For LaTaTe (P4/nmm), the pressure giving a density of states near the Fermi level of 1.42 states/eV per atom, with a tolerance of 0.01 states/eV per atom, was searched for. The calculations were carried out at the PW91 level using PySCF 2.15.1. The crystal structures had been relaxed beforehand with PBE. The accessible settings are restricted to 0, 2, 4 and 8 GPa, and no runs are possible at any other value.

Initially, 0 GPa was used, and 1.58 states/eV per atom was obtained.

A value above the target was obtained in the first run, which used a setting at one end of the range. The search is therefore continued on the one remaining side, with 2 GPa. The result is 1.53 states/eV per atom.

A linear estimate from the two most recent runs gives about 6.4 GPa. Since 8 GPa is the nearest available setting, it was used. The result was 1.42 states/eV per atom.

The target of 1.42 states/eV per atom is thus met within the tolerance, and the search is ended after three runs.